### The change in volume per atom of point defects in crystals that contain sulfur and the search for a match

Among 10 point defects in crystals that contain sulfur, we seek one whose change in volume per atom is 11.50 %, within 0.40 %. Calculations with PBEsol in VASP 6.6.1 check the candidates one at a time. Earlier calculations give the distance to the site's neighbours of each candidate. The table lists them.

```
candidate   crystal structure                      defect  mean distance to neighbours (Å)
Hg4TeS3                 P-4m2                      25% Bi                           2.6990
MnCdS2                    R3m                      25% In                           2.5751
Pb2SO5                   C2/m                      25% In                           2.4450
Cu2HgGeS4               I-42m  Zn-doped, cell of 32 atoms                           2.3762
LiAgP2S6                   C2                    8.33% As                           2.2029
Rb2S             antifluorite                       25% I                           3.6957
Zn5CdS6                  P3m1  As-doped, cell of 36 atoms                           2.4305
IrS2                     Pa-3  Nb-doped, cell of 24 atoms                           2.4145
Zn2SeS                    R3m                     14.3% P                           2.2909
Zn2Cd2SeS3                 Pm                    8.33% Sb                           2.6274
```

A rule of thumb guides the next pick. In earlier results for point defects in crystals that contain sulfur, those with a larger distance to the site's neighbours mostly have a larger change in volume per atom.

1. For Pb2SO5 with 25% In, the first candidate, the change in volume per atom is -1.79 %.
2. The result is below the target. We turn to a crystal with a larger distance to the site's neighbours: Rb2S with 25% I, at 3.6957 Å. Its result is 11.74 %.

That matches the target of 11.50 %. The search ends here, after two runs.